## Selection of crystals that contain arsenic by band gap

The question addressed here is which of 14 crystals that contain arsenic has a band gap of 2.12 eV, within 0.09 eV. The band gap is calculated for one candidate at a time with HSE06 in VASP. The atomic positions and cell shapes were taken from earlier relaxations carried out with PBE. Each candidate's mean atomic mass has been determined previously and is shown below.

| candidate | structure | mean atomic mass (u) |
|---|---|---|
| GaAl3As4 | P-43m | 56 |
| AlGaInAs3 | Imm2 | 73 |
| Al6As5P | Cm | 47 |
| MgSnAs2 | P3m1 | 73 |
| SnAs2S4 | Pnma | 57 |
| Na3AsP2H18 | P-3m1 | 9 |
| Li2Zn2AsP | R3m | 42 |
| MgCdGe2As4 | I-4 | 73 |
| Hg2AsCl | P3m1 | 128 |
| AlGaAsN | P3m1 | 46 |
| TaAs | rock salt | 128 |
| Sb2AsP | P-4m2 | 87 |
| RbAsF6 | R-3 | 34 |
| GaIn4AsP4 | Imm2 | 73 |

For crystals that contain arsenic, the band gap has been found in most cases to decrease as the mean atomic mass increases, which informs the selection of the next candidate.

The first candidate is Hg2AsCl, and its band gap comes out at 0.00 eV. Because this value is below the target, the next calculation concerns Sb2AsP, whose mean atomic mass is lower, at 87 u. It returns 0.00 eV. As the result is too low, Al6As5P is chosen next, its mean atomic mass of 47 u being lower. It produces 2.17 eV. With this value the search is complete, as this crystal meets the requirement.